The density of GaN (wurtzite) is to be brought to 3.664 g/cm³, within 0.100 g/cm³. The required share of Ga replaced by Al is found by runs with PBE, done in Quantum ESPRESSO. Available settings: 0, 16.7, 50, 83.3 and 100 %. No other settings can be run.

First, 100 % is tried. It gives 3.198 g/cm³.

Too low a value was returned by the first run. That run had been made at an extreme setting. For this reason the remaining candidates all lie on one side, and 50 % is taken next. The result is 4.620 g/cm³.

From a linear estimate, the target is expected near 84 %. So 83.3 % is used, as the closest setting. The result is 3.688 g/cm³.

With this, the tolerance is met after three runs. No further runs are made.